The pressure is sought at which the lattice parameter c of TiRe2WTe8 (Pm) comes to 13.08 Å, to within 0.01 Å. Runs use PBE+D3(BJ) with VASP. The answer is limited to the computed settings, which are 0, 0.5, 1 and 1.5 GPa.

At 0 GPa, the starting point, the result is 13.34 Å. The value so far is too high. Since pressure usually shortens the lattice parameters, the next run uses 0.5 GPa, which gives 13.24 Å.

Drawing a straight line through the last two runs puts the target near 1.30 GPa. The closest available setting is 1.5 GPa, which gives 13.08 Å. This value is close enough to 13.08 Å, so no further runs are needed. Total: three runs.